Search over pressure for a target shortest interatomic distance of CaF2 (fluorite)

Goal: a shortest interatomic distance of 2.04 Å (tolerance 0.02 Å) for CaF2 (fluorite), by adjusting the pressure. Method: PBEsol in the unnamed code. I can only run calculations at the following settings: -2, -1, 0, 3, 7, 15, 30, 50, 75 and 100 GPa.

The first run, at 75 GPa, gave 2.07 Å.

The last value was too high. Because pressure usually brings the atoms closer together, I chose 100 GPa for the next run, and it gave 2.03 Å.

At 100 GPa I obtained 2.03 Å, which meets the target. In total I needed two runs.